# Biaxial strain in the (0001) plane as a means of setting the minimum direct gap of CaH2O2 (P-3m1)

The aim is to find, by calculation with LDA in Quantum ESPRESSO 7.5, the biaxial strain in the (0001) plane for which the minimum direct gap of CaH2O2 (P-3m1) equals 4.046 eV within 0.020 eV. For the structures themselves, a prior relaxation with PBE+D3(BJ) was used. Calculations are available at 0, +1.5, +3 and +4.5 % and at no other settings.

A first calculation is made at +4.5 % and returns 3.690 eV. Since the first run sat at a limit of the range and undershot, the remaining candidates all lie on one side. Of these, +1.5 % comes next, with a result of 3.931 eV. According to a straight line through the two most recent results, the target lies at about +0.1 %. Since the nearest setting available is 0 %, the next run is made there and gives 4.052 eV. Since this falls within the tolerance, the search is complete.